Finding the biaxial strain in the (001) plane that gives Ta2O5 (Pmmn) the electronic permittivity we want

We run the unnamed code with PBEsol on Ta2O5 (Pmmn) and change the biaxial strain in the (001) plane until the electronic permittivity lands on 5.51, within 0.01. The settings we can actually compute are 0, +1.5, +3 and +4.5 %, and that is the full list.

We start at 0 % and get 5.29. Starting at an end of the range, we get a value that is too low. That leaves one direction to search in. +3 % comes next and gives 5.46.

A straight line through the last two runs hits the target at about +3.9 %. The nearest setting we can use is +4.5 %, and it gives 5.50. Close enough: the result sits within the tolerance, so the search ends here.